Target: minimum direct gap of GaAlP2 (P3m1) equal to 2.108 eV (tolerance 0.007 eV). Varied: strain along [0001] under uniaxial stress. Method: r2SCAN, VASP 6.6.1. Calculations are available only at -1.6, -0.8, 0, +0.8 and +1.6 %.

A first calculation at 0 % gives 2.055 eV.

Too low. To find the direction, the next run is made at +1.6 %, giving 2.108 eV.

This value meets the target within the tolerance, and the search is finished after two runs.